This search goes through 9 films with (001) faces, one at a time, until one shows an electron affinity of 5.98 eV within 0.20 eV. Method: r2SCAN in VASP. Structures were relaxed beforehand with PBEsol.

Earlier calculations give the band gap of every candidate:

| candidate | crystal structure | film | band gap (eV) |
|---|---|---|---|
| GaN(001) | rock salt | 12.7 Å | 0.6 |
| InI(001) | – | 12 Å, In at the surface | 1.7 |
| CaTe(001) | rock salt | 15.7 Å | 2.0 |
| CsBr(001) | rock salt | 3.6 Å | 4.9 |
| SiGeO4(001) | P-42_1m | 5.6 Å | 3.5 |
| AgF(001) | rock salt | 9.8 Å | 0.4 |
| TiSiO4(001) | P2_1 | 4.8 Å | 1.2 |
| CaMgO4(001) | P2_1/c | 10.3 Å | 3.7 |
| SnF2(001) | P4_12_12 | 6.1 Å | 3.2 |

In films with (001) faces, band gap is a useful guide, since earlier results mostly pair a larger band gap with a smaller electron affinity. First candidate: SiGeO4(001), with an electron affinity of 4.96 eV. To raise the result, the next crystal has a smaller band gap: CaTe(001), at 2.0 eV. Its calculation gives 2.82 eV. Contrary to the rule of thumb, CaTe(001) moved away from the target, so the band gap is not all that matters. The search continues. Since the value is too low, AgF(001) is tried next for its smaller band gap of 0.4 eV. It gives 6.03 eV. That matches the target of 5.98 eV within the tolerance. Search done after three runs.